### A search among crystals that contain barium for a crystal with a given band gap

Which of 9 crystals that contain barium has a band gap of 1.3 eV, within 0.1 eV? We answer this by calculating one candidate at a time with PBEsol in PySCF 2.15.1. The calculations used structures that had first been relaxed with HSE06. We already know the mean atomic mass of all candidates, as listed here.

```
candidate                  mean atomic mass (u)
BaTaNO2 (P4mm)                            72.86
BaAl2O4 (P6_322)                          36.47
BaAlGaO4 (P6_3)                           42.58
Ba2ZrTiO6 (P4mm)                          50.97
BaGa2O4 (P6_322)                          48.68
Ba2HfSe4 (I4/mmm)                        109.86
BaAgP (P6_3/mmc)                          92.06
BaZrO3 (cubic perovskite)                 55.31
BaTiO3 (R3m)                              46.64
```

Previous results for crystals that contain barium suggest a rule we can use here: a higher mean atomic mass mostly comes with a smaller band gap. We pick candidates accordingly.

1. We begin with BaAl2O4. Result: 3.9 eV.
2. We are above the target and go to a higher mean atomic mass: the calculation for BaAgP, with a mean atomic mass of 92.06 u, yields 0.0 eV.
3. A straight line through the two latest points gives a mean atomic mass of about 73.53 u. The nearest candidate left is BaTaNO2 (72.86 u), which gives 1.3 eV.

Hence this crystal is the one we set out to find, and the search ends.